For In2Au (antifluorite), we search for the biaxial strain in the (001) plane that gives a volume per atom of 23.660 Å³ within 0.020 Å³, using PBEsol in the unnamed plane-wave code. Runs exist only at the following settings: -0.8, 0, +0.8 and +1.6 %.

The search begins at 0 %, which gives 23.356 Å³. Because the value is too low and stretching a crystal usually gives it more volume, the search chooses +0.8 % next. That run returns 23.466 Å³. A straight line through the two latest runs hits the target at roughly +2.21 %. At +1.6 %, the nearest available setting, the result is 23.654 Å³. The result is close enough to the target, and no further run is needed.

The table below gives each run in the sequence in which it took place.

```json
[
  {"strain (%)": 0, "volume per atom (Å³)": 23.356},
  {"strain (%)": 0.8, "volume per atom (Å³)": 23.466},
  {"strain (%)": 1.6, "volume per atom (Å³)": 23.654}
]
```